Finding the biaxial strain in the (0001) plane that gives CrWN2 (P-6m2) a chosen density

Calculations with PBEsol in Quantum ESPRESSO seek the biaxial strain in the (0001) plane at which the density of CrWN2 (P-6m2) equals 12.23 g/cm³, within 0.01 g/cm³. The possible settings are -1.5, -1, -0.5 and 0 %. Values between them were not calculated.

At 0 %, the first result is 12.03 g/cm³. The last result was too low. In general, stretching a crystal usually lowers its density. This led to -0.5 % as the next setting, with a result of 12.13 g/cm³.

By a linear estimate, the target lies at about -1.00 %. The run is made at -1 %, the nearest possible setting. It yields 12.22 g/cm³. The value is within the tolerance of the target, so the search stopped.

All runs are given in the following table. They appear in the order in which they were made.

```
strain (%)	density (g/cm³)
0	12.03
-0.5	12.13
-1	12.22
```